## Tuning the volume per atom of Sr2CaTi3O9 (Cmmm) by strain along [010] under uniaxial stress

This section searches for the strain along [010] under uniaxial stress that brings the volume per atom of Sr2CaTi3O9 (Cmmm) to 11.781 Å³, within 0.010 Å³. All runs use rigid-ion Morse in LAMMPS. We can only run the calculations at -2, -1, 0, +1 and +2 %.

The search starts at +1 %, where the result is 11.908 Å³.

The current value is too high, and stretching a crystal usually gives it more volume. The next setting is therefore -1 %. It returns 11.787 Å³.

The search stops here, with two runs in total, because this value matches 11.781 Å³ closely enough.